**Identifying a crystal with the required effective electron mass among crystals that contain zirconium**

Calculations with WC in SIESTA 5.4.2 are carried out on 9 crystals that contain zirconium, one at a time, to find one with an effective electron mass of 0.8 mₑ, within 0.1 mₑ. All calculations were performed on structures that had been relaxed beforehand with PBE. The band gap of each candidate is known from earlier calculations and is listed below.

```
candidate           band gap (eV)
ZrHfGe2O8 (C2/m)              1.1
Ba2SrZr3O9 (P-3m1)            3.0
Ba2ZrSnO6 (P4/mmm)            2.7
Ba3ZrTi2O9 (Amm2)             2.6
ZrSi2GeO8 (I-4m2)             1.0
Sr2ZrTiO6 (P4/mmm)            2.2
Zr2HfSiO8 (I-4)               4.0
ZrSiGeO6 (P2)                 4.4
Ca2ZrSnO6 (Pmm2)              2.2
```

The selection of candidates is guided by earlier results for crystals that contain zirconium, in which a larger band gap mostly goes with a larger effective electron mass. The first candidate is Sr2ZrTiO6, whose effective electron mass comes out as 0.6 mₑ. Since the result falls short of the target, the next candidate should have a larger band gap. Ba3ZrTi2O9, at 2.6 eV, is selected and yields 0.8 mₑ. With this result the search is complete after two runs. The crystal matches 0.8 mₑ within the tolerance.